The question addressed is at which biaxial strain in the (100) plane the volume per atom of NaLiMg2F6 (Amm2) reaches 9.937 Å³, within 0.030 Å³. This is answered by r2SCAN calculations in VASP. The choice of setting is confined to -2, -1, 0, +1 and +2 %, as runs cannot be performed anywhere else.

A first run was made at +1 %, giving 10.395 Å³.

It is known that stretching a crystal usually gives it more volume. As the current value is too high, −1 % is chosen for the next run, and a value of 10.069 Å³ is obtained.

A linear estimate from the last two runs places the target near −1.8 %. The closest available setting is −2 %, where 9.916 Å³ was obtained.

This meets the target of 9.937 Å³: at −2 %, 9.916 Å³ was obtained, after three runs in all.